**Searching among crystals that contain selenium for a given minimum direct gap**

We look for a minimum direct gap of 1.434 eV, within 0.060 eV, among 17 crystals that contain selenium. The candidates are calculated one after the other with r2SCAN+D4, run in VASP 6.6.1. These results rest on structures relaxed with r2SCAN+D3(BJ), which is another method than the one used here. Each candidate comes with a known mean atomic mass, as listed here.

<table>
<tr><th>candidate</th><th>structure</th><th>mean atomic mass (u)</th></tr>
<tr><td>Bi4Te3Se3</td><td>R3m</td><td>145.6</td></tr>
<tr><td>In4Se3S3</td><td>P2/m</td><td>79.2</td></tr>
<tr><td>BiSeBr</td><td>Pnma</td><td>122.6</td></tr>
<tr><td>InSbSe3</td><td>R3m</td><td>94.7</td></tr>
<tr><td>BiSbTe2Se</td><td>C2/m</td><td>133.0</td></tr>
<tr><td>GaSe</td><td>P6_3mc</td><td>74.3</td></tr>
<tr><td>Bi2Sb2Te5Se</td><td>Pm</td><td>137.8</td></tr>
<tr><td>In4Se3S</td><td>C2/m</td><td>91.0</td></tr>
<tr><td>GaSb3Te2SeS3</td><td>Cm</td><td>86.5</td></tr>
<tr><td>Ga4TeSe3</td><td>P3m1</td><td>80.4</td></tr>
<tr><td>GaSe</td><td>P-6m2</td><td>74.3</td></tr>
<tr><td>Sb2TeSeS</td><td>R3m</td><td>96.4</td></tr>
<tr><td>Bi3SbTeSe3S2</td><td>Cm</td><td>117.7</td></tr>
<tr><td>Bi2Sb4Te8Se</td><td>Cm</td><td>133.7</td></tr>
<tr><td>CdPSe3</td><td>R-3</td><td>76.1</td></tr>
<tr><td>Al6Se5S</td><td>Cm</td><td>49.1</td></tr>
<tr><td>In4SeS3</td><td>P1</td><td>79.3</td></tr>
</table>

For crystals that contain selenium, earlier results suggest a pattern. Where the mean atomic mass is higher, the minimum direct gap is mostly smaller. We let this guide the search.

1. Our first calculation is for Al6Se5S. The minimum direct gap is 1.683 eV.
2. The value is above the target. We therefore choose GaSe (P6_3mc), which has a higher mean atomic mass of 74.3 u, and obtain 1.427 eV.

That value is near enough to the target, and we stop here with this crystal.